### Tuning the volume per atom of SiC (zinc blende) by pressure

This brief looks for the pressure at which SiC (zinc blende) has a volume per atom of 9.661 Å³, to within 0.030 Å³. The calculations use PET-OMat-S+D3(BJ) and are run with UPET 0.3.1. For reference, the available settings are 0, 5, 10 and 15 GPa, and no others.

We begin at 0 GPa, which gives 10.256 Å³. So far the result is too high, and pressure lowers the volume per atom. The search therefore continues with 5 GPa, and the value becomes 10.041 Å³. The last two points define a straight line that meets the target at about 13.8 GPa. At 15 GPa, the closest available setting, the value is 9.662 Å³. This lies within the tolerance, so the search ends after three runs.